## Looking for the pressure that gives AlInAsP (Pmm2) the wanted minimum direct gap

This search looks for the pressure that brings the minimum direct gap of AlInAsP (Pmm2) to 1.185 eV (tolerance 0.006 eV). Calculations use PBE+D3(BJ) in Quantum ESPRESSO 7.5. The available settings are limited to 0, 0.5, 1 and 1.5 GPa, and the answer must be sought among these.

First run at 0.5 GPa: 1.107 eV. Below target. A second run at 1 GPa should show the direction. It gives 1.147 eV. A straight line through the last two runs hits the target at about 1.48 GPa. The nearest available setting is 1.5 GPa, which gives 1.185 eV. That matches 1.185 eV within the tolerance. Search finished.